### Selecting a crystal with a target volume per atom from crystals of space group Cm

We searched 12 crystals of space group Cm for a crystal whose volume per atom equals 30.872 Å³ to within 0.900 Å³, calculating one candidate at a time with r2SCAN in VASP.

Known values of the mean atomic mass for all candidates were as follows.

| candidate | mean atomic mass (u) |
|---|---|
| Cu4GeSnTe6 | 100.9 |
| AlGaIn2S5O | 50.3 |
| InBi3Te5Se | 145.9 |
| Ga3InSbP3 | 67.3 |
| LaY2Sc3O9 | 39.7 |
| In6Sb5As | 114.4 |
| AlIn2AsN2 | 59.9 |
| HfAl2MoO8 | 38.0 |
| Ge3Sn5 | 101.4 |
| TaVN2 | 65.0 |
| Ga7Ge5 | 70.9 |
| ScAl2GaN4 | 28.1 |

The choice was guided by earlier results for crystals of space group Cm, in which a higher mean atomic mass mostly went with a larger volume per atom.

The search began with Cu4GeSnTe6, which gave 27.756 Å³. Since the value fell short of the target, the next candidate had a higher mean atomic mass. This was In6Sb5As (114.4 u), which gave 34.086 Å³. A linear estimate from the two most recent results put the target near a mean atomic mass of 107.5 u. The closest remaining candidate was Ge3Sn5, with 101.4 u, which yielded 30.356 Å³. This crystal was therefore the one sought, and the search ended.